I ask which of 14 crystals of space group P6_3/mmc has an elastic constant C33 of 263.90 GPa, within 10.00 GPa, and calculate the elastic constant C33 one candidate at a time with MACE-MPA-0 in MACE.

The mean nearest-neighbour distance of each candidate is known from earlier calculations and is listed in the table below.

| candidate | mean nearest-neighbour distance (Å) |
|---|---|
| BaAgBi | 3.1696 |
| Nb2SbC | 2.4089 |
| Li2AuP | 2.5252 |
| GaInO3 | 2.0163 |
| LaZnPt2 | 2.7847 |
| Na2InSn | 3.1372 |
| WAs2 | 2.4796 |
| SrAlSn | 2.9469 |
| TaMoN2 | 2.1822 |
| LiAgO | 2.1431 |
| YAlCo3Si | 2.4630 |
| Mg2AlInO5 | 1.9551 |
| Li2AgP | 2.5247 |
| AlInCu2O5 | 1.9684 |

Earlier results for crystals of space group P6_3/mmc show that those with a larger mean nearest-neighbour distance mostly have a lower elastic constant C33. I use this trend to guide the choice of the next candidate.

1. The first candidate is LaZnPt2, for which I obtain 181.98 GPa.
2. Since the value is too low, the next candidate should have a smaller mean nearest-neighbour distance. I take Li2AuP (2.5252 Å), which yields 80.46 GPa.
3. With Li2AuP, the value moved away from the target. Evidently the mean nearest-neighbour distance is not the only factor at play. With the result below the target, I move to LiAgO, whose mean nearest-neighbour distance of 2.1431 Å is smaller. The calculation gives 135.41 GPa.
4. The result falls short of the target. I therefore choose Mg2AlInO5, whose mean nearest-neighbour distance is smaller at 1.9551 Å, and obtain 257.06 GPa.

This crystal matches the target of 263.90 GPa within the tolerance, so it is the one I was looking for. The search took four runs.